This workflow looks for the biaxial strain in the (001) plane that brings the density of SrTiO3 (I4/m) to 4.436 g/cm³, allowing a deviation of 0.010 g/cm³, and answers the question with PET-OMAD-S calculations in UPET 0.3.1. No runs can be made between the listed settings, which are -2, -1, 0, +1 and +2 %.

A first calculation at +1 % yields 4.293 g/cm³. The value obtained so far is too low. Because stretching a crystal usually lowers its density, the search moves to -1 %, which gives 4.430 g/cm³. This result lies within the tolerance around the target of 4.436 g/cm³, so the search stops here after two runs.